**Candidates for a given volume per atom from crystals that contain lead**

The question is which of 12 crystals that contain lead has a volume per atom of 21.5 Å³, within 0.6 Å³. The volume per atom is calculated one candidate at a time with PBEsol in GPAW. Below, the candidates are listed with their known mean atomic mass.

\begin{tabular}{lrr}
\hline
candidate & structure & mean atomic mass (u) \\
\hline
Si6SnPb & R3m & 62 \\
Si2Ge3Pb & Cm & 80 \\
Rb2CdPbF6 & P4/mmm & 60 \\
Ag2PbS2 & P-3m1 & 97 \\
Ge2SnPbAs2P2 & Cm & 85 \\
KPbBr3 & cubic perovskite & 97 \\
CdPbTe2 & R-3m & 144 \\
PbTiO3 & cubic perovskite & 61 \\
ZnPbSbAs & I2\_12\_12\_1 & 117 \\
RuPbAs2 & R3m & 115 \\
BaSn2PbO6 & P4/mmm & 68 \\
HfPbS3 & cubic perovskite & 96 \\
\hline
\end{tabular}

For crystals that contain lead, earlier results link the mean atomic mass and the volume per atom. Where the mean atomic mass is higher, the volume per atom is mostly larger. This guides the selection.

Candidate one is HfPbS3. Its calculated volume per atom is 23.7 Å³.

This is too high. A crystal with a lower mean atomic mass is next: Ge2SnPbAs2P2, with 85 u. It gives 21.3 Å³.

This crystal meets the requirement. The search ends after two runs.